Setting the mean nearest-neighbour distance of Mn2CrNi3P3 (Amm2) by varying the biaxial strain in the (010) plane

To find out at which biaxial strain in the (010) plane the mean nearest-neighbour distance of Mn2CrNi3P3 (Amm2) equals 2.2483 Å to within 0.0010 Å, a series of PET-OMat-S calculations was run in UPET 0.3.1. Only the settings -3, -2, -1 and 0 % were available for the runs.

The first run, at −1 %, gives 2.2569 Å. It is known that stretching a crystal usually moves its atoms apart. As the current value was too high, this pointed towards −2 %, and that run returned 2.2478 Å. That is within the tolerance, so this run concluded the search. From interpolation between the runs, the setting that gives exactly 2.2483 Å is about −1.95 %.